Calculations with PET-OMAD-S in UPET were performed for one candidate at a time, to identify which of 10 films that contain magnesium has a surface energy of 1.236 J/m² within 0.040 J/m². The table below lists the mean nearest-neighbour distance of each candidate as known from earlier calculations.

| candidate | crystal structure | film | mean nearest-neighbour distance (Å) |
|---|---|---|---|
| Mg3ZnS4(11-20) | R-3m | 5.5 Å | 2.48 |
| MgSnN2(11-20) | R3m | 3.4 Å | 1.95 |
| MgCd2Te3(010) | Imm2 | 13.7 Å | 2.77 |
| MgInBr3(001) | Pnma | 22.7 Å | 2.73 |
| MgCd3Te2S2(11-20) | R3m | 10.8 Å | 2.57 |
| MgCdTe2(11-20) | R3m | 11.4 Å | 2.76 |
| CaMgC4(010) | Cm | 5.5 Å | 1.59 |
| MgZn2CdS4(11-20) | P3m1 | 5.9 Å | 2.31 |
| MgZnSe2(11-20) | P3m1 | 4.1 Å | 2.41 |
| SrMg2N2(11-20) | P-3m1 | 7.3 Å | 2.17 |

Earlier results for films that contain magnesium show that those with a larger mean nearest-neighbour distance mostly have a lower surface energy. This trend guided the choice of candidates.

For MgCd2Te3(010), the first candidate, the calculated surface energy is 0.254 J/m². Too low. Moving to a smaller mean nearest-neighbour distance, the next candidate is MgSnN2(11-20) (1.95 Å), which yields 1.261 J/m². This crystal meets the criterion, and the search stops here.